The volume per atom of LuAl6Cu6 (Immm) is to be brought to 14.25 Å³ (tolerance 0.03 Å³) by varying the biaxial strain in the (001) plane. Each run uses PBE in GPAW. Only the following settings are open for runs: -1.6, -0.8, 0, +0.8 and +1.6 %.

Initial setting 0 %. Result: 14.58 Å³.

Current value: too high. Since stretching a crystal usually gives it more volume, the next setting is -0.8 %. Result: 14.42 Å³.

A straight line through the last two runs reaches the target at about -1.65 %. Nearest available setting -1.6 %: 14.26 Å³.

That meets the target 14.25 Å³ within tolerance. Search stopped after three runs.